Among 13 crystals that contain tin, the search looks for one with a volume per atom of 20.24 Å³ (within 0.80 Å³). Each candidate is calculated separately with MACE-MPA-0 in MACE. The table below lists the mean atomic mass of each candidate, which was known before the search began.

| candidate | structure | mean atomic mass (u) |
|---|---|---|
| Si7Sn | P-43m | 39.41 |
| Si4GeSn2PbO16 | Cm | 36.90 |
| SnTe2 | CdI2 type | 124.64 |
| CuAuSnBi | P3m1 | 147.05 |
| ZnSnO3 | Pnma | 46.42 |
| BaSrSnPbO6 | F-43m | 64.69 |
| Hf2Si3Sn2C3 | R3m | 71.47 |
| Sn2TeSe | R-3m | 111.00 |
| Hf3SnO8 | Pm-3m | 65.18 |
| Ge4SnPb3 | P-43m | 128.85 |
| GeSn2C | Pm | 80.52 |
| Nb3SnPb2O9 | P4/mmm | 63.72 |
| ZnCd2SnO4 | Pmm2 | 59.11 |

Among crystals that contain tin, earlier results suggest that a higher mean atomic mass mostly goes with a larger volume per atom. The search uses this to choose the next candidate.

1. First, CuAuSnBi is calculated. Its volume per atom is 22.83 Å³.
2. Too high, so the next choice is Ge4SnPb3, whose mean atomic mass is lower (128.85 u). The result is 31.27 Å³.
3. Ge4SnPb3 did not follow the rule of thumb: its result lies further from the target. The mean atomic mass is therefore not all that matters. The search goes on. To bring the result down, the search picks a crystal with a lower mean atomic mass: GeSn2C (80.52 u). It gives 20.34 Å³.

This crystal fits the search, and no further candidates are needed.